Calculations with PET-OMat-S, performed with UPET 0.3.1, are used to establish at which share of Hf replaced by Zr the formation energy of Hf3Si3N8 (R3) comes to −1.1746 eV/atom within 0.0030 eV/atom. The settings open to calculation are restricted to 0, 33.3, 66.7 and 100 %.

A value of −1.1586 eV/atom results from the first run, at 100 %. The first run was made at the outermost setting available, and the value it gave lies above the target. Only settings on one side therefore remain, and the next run is made at 33.3 %, which gives −1.1929 eV/atom. A straight line through the last two runs reaches the target at about 69 %. The nearest available setting is 66.7 %, which gives −1.1756 eV/atom. This value lies within the tolerance of the target, so the search is concluded after three runs.